**A crystal with a chosen volume per atom from among crystals that contain zinc**

We search 13 crystals that contain zinc for one with a volume per atom of 27.86 Å³ (to within 0.60 Å³), calculating candidates one by one with revPBE in SIESTA 5.4.2.

For all candidates, the mean atomic mass is known in advance:

| candidate | structure | mean atomic mass (u) |
|---|---|---|
| Na2ZnGe | Cmcm | 46 |
| MgZnF4 | Cmmm | 28 |
| ZnO | P4_2/mnm | 41 |
| YZnIn | Imma | 90 |
| ZnO | rock salt | 41 |
| ZnF2 | P4_2/mnm | 34 |
| YZnSiN3 | Cc | 37 |
| ZnInSiN3 | Cc | 42 |
| Mg2Zn2TeSe3 | Cm | 68 |
| Zn2PbSb | Pm | 115 |
| Mg2ZnCdSe4 | Pm | 68 |
| ZnSiP2 | Pmn2_1 | 39 |
| ZnRh2O4 | spinel | 48 |

Since earlier results for crystals that contain zinc mostly pair a higher mean atomic mass with a larger volume per atom, we choose candidates accordingly.

We start with Na2ZnGe, which gives 24.53 Å³.

The result is below the target. Next is Mg2Zn2TeSe3, with a higher mean atomic mass of 68 u, giving 28.44 Å³.

That matches the target of 27.86 Å³, so this is the crystal sought.